**Search over biaxial strain in its plane for a set band gap in SnPbI6 (single layer)**

We want the biaxial strain in its plane that brings the band gap of SnPbI6 (single layer) to 0.77 eV, give or take 0.01 eV. Calculations with PBEsol, run in SIESTA, are used to find it. We can run at 0, +1.2, +2.4 and +4.8 % and at no other settings.

A first calculation at 0 % comes out at 0.74 eV. As the opening run used the end-most setting and the result was too low, the search can only go one way from here. +1.2 % gave 0.81 eV. Closing this one unmatched. 0 % is the closest result (0.74 eV), but like its neighbour it sits outside the tolerance. Since 0.77 eV lies between the results for 0 % and +1.2 %, a straight-line estimate puts it at about +0.5 %.